This search looks for the thickness of a film with (110) faces that gives ScInCu2 (Heusler) a density of states near the Fermi level of 0.64 states/eV per atom, allowing 0.01 states/eV per atom. All runs are done in VASP 6.6.1 with PBEsol. Runs are possible only at the following settings: 4.5, 6.7, 8.9 and 11.2 Å.

At 8.9 Å, the first calculation yields 0.57 states/eV per atom. Below target. To find the direction, the next run is made at 11.2 Å, which gives 0.54 states/eV per atom. The direction was wrong. A run at 6.7 Å, on the opposite side, gives 0.64 states/eV per atom. That lies within the tolerance, so no further run is needed. Total: three runs.